The aim is to find, among 13 crystals that contain gallium, one with a shear modulus of 33 GPa, within 2 GPa. Candidates are calculated one by one with PET-OMAD-S in UPET 0.3.1. Previously calculated mean nearest-neighbour distance for each candidate:

```
candidate    structure  mean nearest-neighbour distance (Å)
SrGa2Au3        P6/mmm                               2.7639
Al2Ga4SbAs5         Cm                               2.4684
Ga2CuPSeS       C222_1                               2.3133
ScGaN2              Cm                               1.9846
Ga2CuAgSe4        Aem2                               2.4029
ZnGaCu            Pmmm                               2.4730
YSc3GaInN6          Cm                               2.1951
Sc3GaSi          Pm-3m                               2.6592
BaMgGa3          I-4m2                               2.8135
Al2GaPN2            Cm                               1.9842
AlGa2In2Sb5       C222                               2.6927
Al3GaTe2S4          Cm                               2.3383
Li3GaIn            R3m                               2.7272
```

In earlier results for crystals that contain gallium, the shear modulus is mostly lower when the mean nearest-neighbour distance is larger. This is used to choose the next candidate.

1. The first candidate is Al2GaPN2, with a calculated shear modulus of 79 GPa.
2. The result exceeds the target. Next is a crystal with a larger mean nearest-neighbour distance, ZnGaCu (2.4730 Å), which gives 34 GPa.

This is the crystal that was looked for, after two runs.